# Which pressure puts the density of PtSeS (P3m1) where I want it

Goal: a density of 9.7 g/cm³ for PtSeS (P3m1), within 0.1 g/cm³, by tuning the pressure. Calculations: r2SCAN+D3(BJ) in VASP 6.6.1. The settings open to me are 0, 1.5, 3 and 6 GPa, and nothing else.

The first run, at 0 GPa, gives 8.6 g/cm³. Result is too low. From physics, pressure raises the density. Next I ran 3 GPa, and it gave 9.3 g/cm³. By a straight line through the last two results, the target lies at about 4.7 GPa. I ran the nearest setting, 6 GPa, and got 9.7 g/cm³. Good enough: the result is within tolerance, and I made three runs in total.